The aim is to find the biaxial strain in the (001) plane at which Cs2Pb2Br3Cl3 (P-4m2) has a minimum direct gap of 1.761 eV, to within 0.004 eV. Calculations were carried out with PBEsol in CP2K 2026.2. Before these calculations, all structures were relaxed with PBE. The setting may take the values 0, +1, +2 and +3 % and no others.

Starting at +3 %, the calculation returns 1.785 eV. The value from the first run, taken at an end of the range, was too high. Since the search cannot go further in that direction, it proceeds to +2 %, where the value is 1.759 eV. This value meets the target within the tolerance, and the search is therefore complete. An interpolation between the runs places the exact target of 1.761 eV near +2.08 %.